Using VASP 6.6.1 with PBEsol, we calculate the c-axis thermal expansion coefficient at 300 K of 15 crystals that contain antimony, one at a time, looking for a value of 27 ×10⁻⁶/K within 1 ×10⁻⁶/K.

For each candidate the shear modulus is known from earlier work, and the values are shown below.

| candidate | structure | shear modulus (GPa) |
|---|---|---|
| In4SbAs3 | P3m1 | 22.9 |
| SrMg2Sb2 | P-3m1 | 27.0 |
| GaAlSb2 | P3m1 | 29.1 |
| LiSbTe2 | R-3m | 21.8 |
| Ga2BSb3 | P3m1 | 37.7 |
| LiBeSb | P4/nmm | 23.0 |
| Al2SbP | P3m1 | 34.0 |
| AlGa3Sb4 | R3m | 30.6 |
| AlBSbN | R3m | 57.4 |
| Ga4SbAs3 | P3m1 | 37.2 |
| B3SbAs2 | I-4m2 | 108.8 |
| KZnSb | P6_3/mmc | 19.7 |
| Al4Sb3As | P3m1 | 29.4 |
| Al3Sb2P | P3m1 | 32.1 |
| Ga2SbAs | R3m | 34.7 |

To guide the choice, we rely on earlier results for crystals that contain antimony: where the shear modulus is higher, the c-axis thermal expansion coefficient at 300 K is mostly smaller. We start with LiBeSb. Its c-axis thermal expansion coefficient at 300 K is calculated to be 35 ×10⁻⁶/K. This is too high, so the next candidate should have a higher shear modulus: Ga2SbAs, with 34.7 GPa. It gives 7 ×10⁻⁶/K. The last two results, joined by a straight line, point to a shear modulus near 26.3 GPa. We therefore try SrMg2Sb2 (27.0 GPa), the nearest remaining candidate, and obtain 18 ×10⁻⁶/K. Over three runs, no crystal matched. Taking the results and the search rule together, the shear modulus of the crystal sought ought to lie between 23.0 GPa and 27.0 GPa. No candidate left untried has a value in that range, so the search ends here. The best result was 35 ×10⁻⁶/K, for LiBeSb.